The question is at which pressure the volume per atom of Nb2Se5 (I4/mmm) comes to 25.25 Å³ to within 0.70 Å³. It is answered by calculations with AM05 in SIESTA. No setting other than 0, 2, 4 and 6 GPa can be used in the runs.

Run 1, at 0 GPa, gives 39.50 Å³.

The current result is too high. It is known that pressure lowers the volume per atom, so the search moves to 4 GPa, where the value is 35.08 Å³.

Right direction, insufficient step. Next run at 6 GPa: 25.09 Å³.

The value is within the tolerance, which ends the search after three runs.

All calculations performed are summarised in the following table, in chronological order.

| pressure (GPa) | volume per atom (Å³) |
|---|---|
| 0 | 39.50 |
| 4 | 35.08 |
| 6 | 25.09 |